NaBF4 (Cmcm): vary biaxial strain in the (001) plane until the static permittivity is 5.54 (tolerance 0.06). Calculated with PBE using VASP. Runs are available only at -1, 0, +1 and +2 %.

First run at 0 % gives 4.65. Below target, direction unknown from one point. Second run at +2 % gives 5.57. That meets the tolerance. No further runs needed. Interpolation between the bracketing runs gives about +1.93 % for 5.54.